For Al (P6_3/mmc), we look for the pressure at which the lattice parameter c equals 9.115 Å within a tolerance of 0.009 Å. The answer is found by running r2SCAN calculations in VASP at several settings. Because runs are possible only at 0, 1.5, 3 and 6 GPa, any setting outside this list lies beyond what the data set can address.

A first calculation at 6 GPa returns 9.029 Å. The value so far was too low, and since pressure usually shortens the lattice parameters, the search moved to 3 GPa, which gave 9.111 Å. As this lies within the tolerance of the target, the search ended at this point.